Search among crystals of space group P-6m2 by longitudinal speed of sound

Using UPET 0.3.1 and PET-OMat-S, the longitudinal speed of sound of 13 crystals of space group P-6m2 is calculated one candidate at a time until a value of 5.5 km/s within 0.2 km/s is found.

For every candidate, the mean atomic mass is available in advance, as listed here.

```
candidate    mean atomic mass (u)
TaW2Mo2C5                   80.06
AlCu2Ag                     65.49
Mn2PbSb                    109.71
NiIr5                      169.97
RbCd6Au4                   140.71
Zr2Nb3N5                    53.12
Al2CuAg                     56.34
TaV2N3                      54.14
Cu2BiSb                    114.46
CoCuPt2                    128.16
Cd3Ge3B2C2                  60.08
TiCo6Si3Ge3                 54.12
Cu7Rh                       68.47
```

A trend is known from earlier results for crystals of space group P-6m2: a higher mean atomic mass mostly goes with a lower longitudinal speed of sound. It is applied here to guide the choice.

For TaV2N3, the first candidate, a longitudinal speed of sound of 8.3 km/s is obtained. As the last value lies above the target, Cu2BiSb, with a higher mean atomic mass of 114.46 u, follows. It yields 3.3 km/s. A straight line through the last two results puts the target at a mean atomic mass of about 87.92 u. Of the remaining candidates, TaW2Mo2C5 comes nearest (80.06 u) and gives 7.2 km/s. By linear estimate, the target corresponds to a mean atomic mass of about 95.05 u. The next candidate is therefore Mn2PbSb, whose mean atomic mass is 109.71 u. It gives 3.3 km/s. For the target of 5.5 km/s, the mean atomic mass of the wanted crystal is placed between 80.06 u and 109.71 u by the results so far and the search rule. No remaining candidate was found in this range. Of the four runs made, the closest result was given by TaW2Mo2C5, at 7.2 km/s.